This search looks among 8 films that contain magnesium for an ionisation energy of 5.9 eV within 0.1 eV. Candidates are taken one by one, and each is calculated with HSE06@PBE in GPAW 26.7.0. The atomic positions and cell shapes had already been relaxed with r2SCAN, not with the method used for these calculations. Earlier calculations provide the band gap of all candidates, listed here.

```
candidate       crystal structure    film  band gap (eV)
MgInBr3(001)                 Pnma   7.6 Å            3.9
MgZn2O3(010)                 Imm2   9.7 Å            3.5
Mg2PCl(11-20)               P-6m2   6.7 Å            2.4
MgZnTe2(11-20)                R3m   8.8 Å            2.9
MgAl2C2(10-11)              P-3m1  10.5 Å            2.4
MgS(001)                rock salt   7.8 Å            3.8
MgSiN2(010)                Pna2_1  12.9 Å            4.3
MgCdS2(11-20)                 R3m   6.1 Å            3.4
```

We can use a trend from earlier results for films that contain magnesium: those with a larger band gap mostly show a higher ionisation energy. First, MgAl2C2(10-11) is calculated, with a result of 4.1 eV. Since the result is below the target, the next candidate should have a larger band gap. We choose MgZn2O3(010) (3.5 eV), which gives 7.6 eV. We next take MgZnTe2(11-20), whose band gap of 2.9 eV is closest to the linear estimate of 3.0 eV from the last two results. It gives 6.0 eV. With this result inside the tolerance, the search stops here, after three runs.